This section searches 13 crystals of three elements for a density of 3.781 g/cm³, within 0.200 g/cm³. Each candidate is calculated in turn with PBE in VASP.

The candidates and their known mean atomic mass are listed below.

```
candidate                  mean atomic mass (u)
LuAl3N4 (P-43m)                              39
Tm2MgC2 (Pmmn)                               77
Li4ZrO3 (F-43m)                              21
WSbSe3 (cubic perovskite)                   109
Cd3SeS2 (P-4m2)                              80
MgCd2S3 (P6/mmm)                             58
ZrInS3 (cubic perovskite)                    60
Si4BN3 (F222)                                21
Zn5Se2S3 (P1)                                58
LiAl3O (P3m1)                                21
Rb3CuAu (P3m1)                              103
HfH3F (I4mm)                                 40
K4CuPb (P6/mmm)                              71
```

Within crystals of three elements, the density is mostly higher where the mean atomic mass is higher. This rule from earlier results directs the search.

The search starts with LiAl3O. The result is 2.562 g/cm³. This is below the target. The next crystal is HfH3F, whose mean atomic mass of 40 u is higher. It gives 6.037 g/cm³. This result is too high. A crystal with a lower mean atomic mass is therefore next. This is LuAl3N4, with a mean atomic mass of 39 u. It gives 3.936 g/cm³. This is within the tolerance. This crystal is the one sought.